At which share of O replaced by S does the maximum gap near the Fermi level of MgAl2O4 (Cmcm) reach 6.5 eV, within 0.1 eV? We answer this with G0W0@r2SCAN calculations in VASP 6.6.1. The geometries were taken from an earlier relaxation with HSE06. Only the settings 0, 2.5, 4.17 and 6.25 % are available, so the search is limited to these values.

First setting: 4.17 %. Result: 7.3 eV. Too high so far. To learn which way to move, we add a run at 2.5 %, which gives 7.4 eV. This moved away from the target. We switch to the other side and run at 6.25 %, which gives 6.5 eV. That result is close enough to the target of 6.5 eV, and we stop after three runs.